We want the thickness of a film with (11-20) faces that brings the mean nearest-neighbour distance of AuPd (R-3m) to 2.7383 Å. A deviation of up to 0.0010 Å is accepted. The runs use PBEsol, in VASP 6.6.1. Calculations can be run at 4.2, 5.6, 7.1 and 8.5 Å, and at no other setting.

A first calculation at 5.6 Å gives 2.7243 Å. That is too low. One run cannot show which way to go, so we try a second setting, at 4.2 Å. It gives 2.7123 Å. Wrong direction. The next run is at 7.1 Å, on the other side, and gives 2.7262 Å. Right direction, too small a step. The next run is at 8.5 Å, further on, and gives 2.7385 Å. This meets the target of 2.7383 Å. We stop here.